The question here is at which biaxial strain in the (0001) plane the mean nearest-neighbour distance of ZnCdO2 (P3m1) comes to 2.032 Å, to within 0.001 Å. Calculations with PBE in GPAW are used to find it. Calculations can be run only at the settings -2.25, -1.5, -0.75 and 0 %.

We begin at 0 %, which gives 2.045 Å. The result is too high. Physics helps with the next choice here: stretching a crystal usually moves its atoms apart. Following this, we move to -1.5 %, which gives 2.036 Å. A linear estimate from the last two runs points to about -2.17 %. The nearest setting we can use is -2.25 %, and it gives 2.032 Å. This is within the tolerance, so the search ends here.